At which biaxial strain in the (0001) plane does the strain normal to the plane of ZrMoP (P-62m) reach -2.24 %, within 0.30 %? Calculations with CHGNet 0.3.0 in the chgnet package answer this. The available runs use -1.6, -0.8, +0.8 and +1.6 %, and nothing lies in between.

A first run at -1.6 % returns 3.26 %. The current result is too high. Since a crystal that is stretched in a plane usually gets thinner across it, the next run moves to +0.8 %, which gives -1.35 %. A straight line through the last two runs reaches the target at about +1.26 %. The nearest available setting is +1.6 %, and it gives -2.73 %. Since -2.24 % falls between the results of the adjacent settings +0.8 % and +1.6 %, and both lie outside the tolerance, no setting succeeds. The nearest is +1.6 % with -2.73 %. A linear estimate puts the target at roughly +1.32 %.

All runs from the steps above appear in the table below, in the sequence in which they take place.

\begin{tabular}{lr}
\hline
strain (\%) & normal strain (\%) \\
\hline
-1.6 & 3.26 \\
0.8 & -1.35 \\
1.6 & -2.73 \\
\hline
\end{tabular}